Finding the strain along [001] under uniaxial stress that gives Sr3V2O7 (I4/mmm) a chosen volume per atom

We want to know at which strain along [001] under uniaxial stress the volume per atom of Sr3V2O7 (I4/mmm) comes to 12.175 Å³, allowing a deviation of 0.010 Å³. Calculations with PBEsol in VASP 6.6.1 give the answer. Keep in mind that the settings are fixed in advance. Only -2, -1, 0, +1 and +2 % can be used.

A first calculation at 0 % yields 12.119 Å³.

We know that stretching a crystal usually gives it more volume. With the current value too low, this points to +2 % as the next setting, which gives 12.252 Å³.

A straight line through the last two runs reaches the target at about +0.8 %. The nearest available setting is +1 %, which gives 12.180 Å³.

Since this is close enough to 12.175 Å³, the search is complete.

Here is an overview of all the runs, given in the same order as they were made.

| strain (%) | volume per atom (Å³) |
|---|---|
| 0 | 12.119 |
| 2 | 12.252 |
| 1 | 12.180 |